Calculations with MACE-MPA-0 in MACE 0.3.16 are run on one candidate at a time to find which of 14 crystals that contain tantalum has an elastic constant C44 of 87.40 GPa, within 8.00 GPa.

The table below shows the volume per atom of every candidate, as known from earlier calculations.

| candidate | structure | volume per atom (Å³) |
|---|---|---|
| TaNbAl2Pb4O12 | I4/mmm | 12.76 |
| KLi2Ta2Nb2AgO12 | R3 | 12.50 |
| HfTa2NbAl2Co6 | P3m1 | 13.46 |
| Ta2Te5 | I4/mmm | 50.60 |
| MgTaZnRe | F-43m | 15.82 |
| HfTa2NbC4 | R3m | 11.51 |
| TaV4C5 | I4/mmm | 9.53 |
| Ba2ZrTaO6 | P4/mmm | 14.77 |
| K2TaVO6 | Fm-3m | 12.25 |
| HfTa3Al2C2 | P3m1 | 14.91 |
| Hf3Ta2Al3 | P6_3/mcm | 18.67 |
| HfTaC2 | P4/nmm | 11.77 |
| Cs2TaNbO6 | Fm-3m | 14.44 |
| TaAl5Rh4 | P4/mmm | 14.13 |

For crystals that contain tantalum, earlier results show that the volume per atom and the elastic constant C44 mostly move in opposite directions, with a larger volume per atom usually meaning a lower elastic constant C44. This pattern guided which candidates were tried. A first calculation, for Hf3Ta2Al3, returns 60.96 GPa. Being below the target, this calls for a smaller volume per atom. The next candidate is therefore Cs2TaNbO6, whose volume per atom of 14.44 Å³ leads to 105.26 GPa. A linear estimate from the last two results suggests a volume per atom of about 16.15 Å³. Among the crystals not yet calculated, MgTaZnRe is the closest, at 15.82 Å³, and its result is 85.02 GPa. With this the search ended, since this crystal meets the target of 87.40 GPa, after three runs in total.